## A crystal with a chosen Young's modulus among crystals of four elements

Among 13 crystals of four elements, the task is to find one with a Young's modulus of 96.29 GPa, within 10.00 GPa. Candidates were run with PET-MAD-S 1.6 in UPET, one by one.

Previous calculations already provide the volume per atom for all candidates. They are collected in the table.

```json
[
  {"candidate": "Hf2Ti2SeS7 (Cm)", "volume per atom (Å³)": 21.66},
  {"candidate": "RbSr2AsI2 (P-6m2)", "volume per atom (Å³)": 39.38},
  {"candidate": "LiTa2SbN4 (I-4m2)", "volume per atom (Å³)": 10.90},
  {"candidate": "Ga4GeSb2Se (I-42m)", "volume per atom (Å³)": 26.39},
  {"candidate": "Na2CuSbI6 (P4/m)", "volume per atom (Å³)": 36.57},
  {"candidate": "Al6SbAs2P3 (C2)", "volume per atom (Å³)": 22.69},
  {"candidate": "Nb4P4Se3S (C2)", "volume per atom (Å³)": 17.11},
  {"candidate": "Sc3AlInN5 (R3m)", "volume per atom (Å³)": 10.93},
  {"candidate": "TaWMo4P6 (Pmm2)", "volume per atom (Å³)": 14.67},
  {"candidate": "MgZr4GeC2 (P-6m2)", "volume per atom (Å³)": 17.84},
  {"candidate": "TaNbVC3 (Imm2)", "volume per atom (Å³)": 10.51},
  {"candidate": "Nb2Mo2CN3 (P3m1)", "volume per atom (Å³)": 10.57},
  {"candidate": "K2TaVO6 (P4/mmm)", "volume per atom (Å³)": 11.89}
]
```

Earlier data on crystals of four elements point the way here. Those with a larger volume per atom mostly show a lower Young's modulus. The first candidate is K2TaVO6, whose Young's modulus comes out at 315.51 GPa. The result lies above the target. We therefore moved to a larger volume per atom and tried Ga4GeSb2Se (26.39 Å³), which gives 74.31 GPa. The last two results, joined by a straight line, suggest a volume per atom of about 25.07 Å³. The nearest candidate still available is Al6SbAs2P3 at 22.69 Å³. It gives 102.11 GPa. This crystal meets the target of 96.29 GPa and is the one we wanted. The search took three runs.